We looked for a mean nearest-neighbour distance of 2.194 Å, within 0.010 Å, among 11 crystals of four elements. One candidate at a time was calculated with revTPSS in VASP.

Each candidate is listed below with its known mean atomic mass.

| candidate | mean atomic mass (u) |
|---|---|
| HfNb7C2N6 (Pmm2) | 58.56 |
| TiTaSiC (R3m) | 67.23 |
| GaInTl2Se4 (I-42m) | 113.65 |
| Pt2Ir2SiGe3 (Pm) | 127.57 |
| TiNbCrN3 (P3m1) | 39.13 |
| RbLiSO (P3m1) | 35.12 |
| LiAgB2Te4 (I-4) | 80.85 |
| Ba2ZrTiO6 (P4/mmm) | 50.97 |
| Cs2YAgF6 (Fm-3m) | 57.66 |
| Al2Ga2InAs5 (Cm) | 68.28 |
| ScInB2S6 (R-3) | 37.38 |

The search is guided by a trend seen in earlier results for crystals of four elements. In these, a higher mean atomic mass is mostly accompanied by a larger mean nearest-neighbour distance.

1. LiAgB2Te4 was calculated first and gave a mean nearest-neighbour distance of 2.401 Å.
2. To lower the result, the next candidate needed a lower mean atomic mass. Ba2ZrTiO6, with 50.97 u, gave 2.187 Å.

It is therefore the crystal that was looked for. The search required two runs.